This search looks for the share of Sb replaced by As at which the shear modulus of Al5InSb6 (Pm) comes to 34.62 GPa, within 0.50 GPa. Each run uses PET-MAD-S 1.6 in UPET 0.3.1. Only the values 16.7, 66.7, 83.3 and 100 % can be sampled in the calculations.

A first run at 16.7 % yields 26.30 GPa. Run one used the outermost setting, and the value came out too low. The remaining settings are all on one side. The search moved to 66.7 %. This run gave 31.94 GPa. A linear estimate from the last two runs puts the target near 90 %. The closest setting is 83.3 %. It gives 34.36 GPa. The value is within the tolerance. No further runs are needed. The search took three runs.